We want the volume per atom of MoS2 (P6_3/mmc) to be 18.5 Å³, within 0.1 Å³, and vary the share of S replaced by Se to get there. The calculations use rev-vdW-DF2 in VASP 6.6.1. The calculations are limited to 0, 25, 50, 75 and 100 %, and no other settings are possible.

We start at 100 % and obtain 20.5 Å³. First run: extreme setting, value too high. Only the settings on one side remain, so 50 % comes next. Result: 19.1 Å³. The linear estimate from the last two runs is about 29 %. The nearest setting that can be used is 25 %. It gives 18.5 Å³. Since this lies within the tolerance, the setting is accepted and the search ends.

For reference, here are the runs described above, listed in the order they were done.

```
share replaced (%)  volume per atom (Å³)
100                                 20.5
50                                  19.1
25                                  18.5
```